## Finding the pressure at which Al2O3 (R-3c) reaches a chosen lattice parameter c

The question here is at which pressure the lattice parameter c of Al2O3 (R-3c) reaches 12.86 Å, within 0.02 Å. Calculations with PET-MAD-S 1.6+D3(BJ) in UPET 0.3.1 answer it. Keep in mind that we can only run the calculations at 0, 5, 10, 15 and 20 GPa, so the answer has to be one of those settings.

The first run, at 0 GPa, gives 12.95 Å. The current result is too high, and pressure usually shortens the lattice parameters. Putting those two together, the next setting to try was 10 GPa. It gave 12.78 Å. Drawing a straight line through the last two results puts the target at roughly 5.3 GPa. The closest setting I could use is 5 GPa, and it gives 12.86 Å. That is close enough to 12.86 Å, so no further runs were needed.